# Finding the right maximum atomic spin moment among crystals that contain chromium

We look for a maximum atomic spin moment of 2.90 μB, within 0.06 μB, among 13 crystals that contain chromium. The maximum atomic spin moment is calculated with PBE in GPAW, one candidate at a time. Here is the volume per atom of each candidate, as found in earlier calculations.

| candidate | structure | volume per atom (Å³) |
|---|---|---|
| CrAuS2 | R3m | 18.317 |
| LaCr2BO6 | R32 | 10.766 |
| CrHI | P6_3/mmc | 23.474 |
| Cr3PtN | Pm-3m | 11.306 |
| CrAuSe2 | P-3m1 | 20.019 |
| CrO2 | fluorite | 8.729 |
| ZrHfCrN3 | P3m1 | 10.839 |
| CrCuS2 | R3m | 16.544 |
| ZnCr2Se4 | spinel | 21.184 |
| TiCrCN | Pmmm | 9.435 |
| Ti2TaCrC4 | Cmmm | 10.082 |
| Cr5Te8 | P-3m1 | 25.307 |
| TiCrN2 | P6_3/mmc | 9.255 |

Earlier results give us a rule of thumb for crystals that contain chromium. When the volume per atom is larger, the maximum atomic spin moment is mostly larger too. This guides which candidate we try.

We start with TiCrN2. The result is 1.76 μB. Too low. The next candidate should have a larger volume per atom. We choose CrAuS2, whose volume per atom is 18.317 Å³, and get 2.69 μB. Draw a straight line through the last two results. It reaches the target near a volume per atom of 20.363 Å³. The closest remaining candidate is CrAuSe2 (20.019 Å³), and it gives 2.92 μB. It meets the target within the tolerance. We have found our crystal.